This part of the report searches for the biaxial strain in the (010) plane that gives TiAl4Mo (Amm2) a strain normal to the plane of -1.5 %, within 0.2 %, based on calculations with PBEsol in GPAW. Only the settings -2, -1, +1 and +2 % were available for the runs.

Starting at +2 %, the calculation returns -2.1 %.

Physics gives a clear hint here: a crystal that is stretched in a plane usually gets thinner across it. With the value too low, the next setting to try was -1 %, and it produced 1.1 %.

From a linear estimate based on the last two runs, the target should be reached at about +1.4 %. Running at the nearest available setting, +1 %, gives -1.0 %.

Neither +1 % nor +2 % meets the tolerance, although the target of -1.5 % lies between their results and the two settings are neighbours. The closest result is -1.0 %, from +1 %. Drawing a straight line between both results gives about +1.5 % for the target.